## The biaxial strain in the (0001) plane at which Sr3HfTi2O9 (P-3m1) reaches a target volume per atom

We look for the biaxial strain in the (0001) plane that brings the volume per atom of Sr3HfTi2O9 (P-3m1) to 12.99 Å³ within 0.05 Å³, using PBEsol in GPAW 26.7.0. Runs are possible at -3, -1.5, 0, +1.5 and +3 %, and at no other setting.

A first run at 0 % returns 12.52 Å³.

The current result is too low. We use the fact that stretching a crystal usually gives it more volume and choose +3 % as the next setting. This run gives 13.00 Å³.

The result meets the target 12.99 Å³ within the tolerance, and we stop here after two runs.

Interpolation between the runs puts exactly 12.99 Å³ at about +2.94 %.